Among 9 lead-doped crystals that contain sulfur, which one has a change in volume per atom of 1.45 %? The tolerance is 0.10 %. Candidates are calculated one after another with r2SCAN+D3(BJ) in the unnamed code.

For each candidate, the distance to the site's neighbours is already available from earlier calculations. These values are collected in the following table.

\begin{tabular}{lrrr}
\hline
candidate & crystal structure & defect & mean distance to neighbours (Å) \\
\hline
Bi3Te2S & P-3m1 & Pb-doped, cell of 36 atoms & 3.19 \\
GeS2 & P4\_2/nmc & Pb-doped, cell of 54 atoms & 2.49 \\
WS2 & P6\_3/mmc & Pb-doped, cell of 24 atoms & 2.60 \\
Hf2SnSe3S3 & P3m1 & Pb-doped, cell of 36 atoms & 2.67 \\
Sb2S3 & Pnma & Pb-doped, cell of 40 atoms & 2.80 \\
GaIn3Se3S & P3m1 & Pb-doped, cell of 32 atoms & 2.83 \\
BiS2 & C2/m & Pb-doped, cell of 36 atoms & 2.91 \\
Bi2Sb2Te5S & Cm & Pb-doped, cell of 30 atoms & 3.19 \\
Ga3InTeS3 & P3m1 & Pb-doped, cell of 32 atoms & 2.94 \\
\hline
\end{tabular}

Among lead-doped crystals that contain sulfur, a larger distance to the site's neighbours mostly goes with a smaller change in volume per atom. The search uses this rule to choose the next candidate. We start with Pb-doped BiS2. The calculation gives −0.19 %. Too low, so we move to a smaller distance to the site's neighbours. The candidate is Pb-doped Hf2SnSe3S3, at 2.67 Å. The calculation yields 0.76 %. The target is estimated at a distance to the site's neighbours of about 2.50 Å by a straight line through the last two points, and Pb-doped GeS2, with 2.49 Å, is the closest remaining choice. It gives 1.39 %. This is the crystal that was looked for. No further candidates need to be checked.